**Finding the biaxial strain in the (001) plane that gives LaNbO4 (I4_1/a) a target mean nearest-neighbour distance**

We determine, through calculations with PBE in VASP 6.6.1, the biaxial strain in the (001) plane at which the mean nearest-neighbour distance of LaNbO4 (I4_1/a) equals 1.9855 Å within 0.0003 Å. Runs were possible at -0.75, 0, +0.75 and +1.5 % and at no other settings, which limits the question to these points.

The search opens with a run at 0 %, which gives 1.9822 Å. The value so far was too low. Because stretching a crystal usually moves its atoms apart, the next run used +0.75 %, which gave 1.9846 Å.

The last step went the right way but not far enough, so the next run is at +1.5 %, further on. It gives 1.9854 Å. That is close enough to the target of 1.9855 Å, and the search is complete after three runs.